**The search for a given effective electron mass among crystals that contain magnesium**

Calculations with MS2 in VASP 6.6.1 are used to find, among 11 crystals that contain magnesium, a crystal with an effective electron mass of 0.401 mₑ, within 0.010 mₑ. The candidates are treated one at a time. The calculations were performed on crystal structures that had first been relaxed with PBE. The following table lists the band gap of the candidates, taken from earlier calculations.

```
candidate           band gap (eV)
Mg5ZnO6 (P2/m)               3.63
MgZnCd2Te4 (Cm)              1.34
MgH4BrClO2 (Cm)              5.05
Mg5HgO6 (P2/m)               1.52
MgZn2CdO4 (Amm2)             0.76
MgSiN2 (Pna2_1)              4.29
Mg2Zn5CdSe8 (R3m)            1.35
Mg4MnO5 (R-3m)               1.76
Mg4SiGeO8 (P3m1)             4.13
MgPbSeS (Pmm2)               0.41
LiMg6GaO8 (P4/mmm)           2.69
```

For crystals that contain magnesium, previous results suggest that the band gap and the effective electron mass tend to rise together: those with a larger band gap mostly have a larger effective electron mass. This serves as a guide in the present search.

The calculation for MgSiN2, taken first, gives 0.341 mₑ. Since the result falls short of the target, the next candidate is chosen with a larger band gap. This is MgH4BrClO2, with a band gap of 5.05 eV, and its calculation yields 0.406 mₑ. This crystal is therefore the one that was sought, and the search ends after two runs.